**Finding the pressure that gives ZrHf (WC type) a chosen lattice parameter a**

The task here is to find the pressure that brings the lattice parameter a of ZrHf (WC type) to 3.140 Å, with a tolerance of 0.002 Å. The answer comes from calculations with PBEsol using ABINIT. Calculations are available only at the following settings: 0, 1.5, 3 and 4.5 GPa.

At 0 GPa, the first calculation gives 3.172 Å.

The value so far is too high. Since pressure usually shortens the lattice parameters, the next setting should lie on the side this indicates, so we try 3 GPa. It gives 3.141 Å. This is within the tolerance of the target, so the search ends here.